The search looks among 12 crystals of space group P3m1 that contain arsenic for one with a density of 4.76 g/cm³, within 0.10 g/cm³. Candidates are calculated one by one with PBEsol in VASP.

Below, each candidate is listed with its known mean atomic mass.

| candidate | mean atomic mass (u) |
|---|---|
| ScBAs2 | 51.40 |
| VMnSbAs | 75.64 |
| TaNbAs2 | 105.92 |
| In6AsP2N3 | 72.32 |
| AlIn3As4 | 83.89 |
| B3BiSbAs | 73.02 |
| Al2Ga6AsP7 | 47.75 |
| GaInAsN | 68.37 |
| In6Sb4AsP | 106.82 |
| AlGa2SbAs2 | 73.01 |
| GaBAsP | 46.61 |
| Al2Ga2SbAs3 | 67.49 |

The choice among crystals of space group P3m1 that contain arsenic is guided by earlier results. Within crystals of space group P3m1 that contain arsenic, a higher mean atomic mass mostly comes with a higher density.

1. TaNbAs2 comes first and gives a density of 9.74 g/cm³.
2. Too high, so the search moves to a lower mean atomic mass. GaBAsP, with 46.61 u, gives 4.65 g/cm³.
3. A straight line through the last two results puts the target at a mean atomic mass of about 47.89 u. Al2Ga6AsP7 comes nearest among those left, at 47.75 u, and gives 3.87 g/cm³.
4. With Al2Ga6AsP7, the result moves the wrong way despite the rule of thumb, so the mean atomic mass does not explain everything. The search proceeds. With the value too low, the next candidate is ScBAs2, with a higher mean atomic mass (51.40 u). It yields 4.78 g/cm³.

This crystal meets the target of 4.76 g/cm³, so the search stops here.